Selecting crystals of space group Pmc2_1 by their band gap: a worked example

The question is which of 10 crystals of space group Pmc2_1 reaches a band gap of 3.3 eV, to within 0.1 eV. Each candidate is calculated separately with HSEsol, using VASP 6.6.1. The structures used here are not relaxed with the same method. They were relaxed earlier with PBE.

The mean atomic mass is known for all candidates and is given below.

```
candidate  mean atomic mass (u)
YGaN2                        47
MgZn3O4                      36
ZnCdSnO4                     51
ZrSiO4                       31
Cu2ICl                       72
Cd2SeS                       84
GaAlN2                       31
Cu2IBr                       83
MgZnSnO4                     39
Cu2IF                        68
```

Earlier results for crystals of space group Pmc2_1 show that those with a higher mean atomic mass mostly have a smaller band gap. This rule guides the choice of the next candidate.

The first candidate is GaAlN2. Its band gap comes out as 4.1 eV. The value exceeds the target, so a crystal with a higher mean atomic mass comes next. For YGaN2, with 47 u, the result is 2.2 eV. Linear estimate: a mean atomic mass of about 38 u. Nearest candidate left: MgZnSnO4, with 39 u. Result: 3.3 eV. The result lies within the tolerance around the target, which makes this crystal the answer to the search.